Runs with PBE in GPAW are used to find the share of Zr replaced by Hf that brings the volume per atom of ZrC (rock salt) to 12.81 Å³, within 0.02 Å³. The choice is limited to 0, 25, 50, 75 and 100 %, since runs are possible only there.

Starting at 75 %, the value is 12.72 Å³.

A second run is needed to find the direction, as the value is too low. At 50 % it gives 12.81 Å³. The result is within the tolerance, and no further run is needed.